Target: a formation energy of -0.6039 eV/atom, within 0.0400 eV/atom, among 13 crystals that contain platinum. Candidates are calculated sequentially with PBEsol in Quantum ESPRESSO.

For reference, the table below lists the volume per atom of every candidate, taken from earlier calculations.

```
candidate	structure	volume per atom (Å³)
Fe3Ni4Pt	R-3m	11.4
VNiPt	P4/nmm	14.4
MnNi2Pt	Pmmm	12.2
AlCoPt2	R3m	13.6
NbPtSi	Pnma	14.9
Pt5B4	P6_3/mmc	11.5
Ni2Pt2Si3Ge	Pm	13.7
ZnAlPt	half-Heusler	16.9
ScPt3	Cu3Au type	15.4
PdPtAs4	P2_1/c	17.9
LaInPt	P-62m	23.2
Pt2P	antifluorite	15.3
NiCu2Pt	R-3m	12.2
```

The choice of candidate is guided by earlier results for crystals that contain platinum: in these, the volume per atom and formation energy mostly move in opposite directions, so a larger volume per atom points to a lower formation energy.

The first candidate is NbPtSi, with a calculated formation energy of -0.8721 eV/atom. Since the value is too low, MnNi2Pt is tried next because of its smaller volume per atom of 12.2 Å³. Its result is -0.0805 eV/atom. The last two results, joined by a straight line, indicate a volume per atom of around 14.0 Å³. The closest candidate still available is Ni2Pt2Si3Ge (13.7 Å³). Its result is -0.5948 eV/atom. This crystal meets the target of -0.6039 eV/atom, which concludes the search after three runs.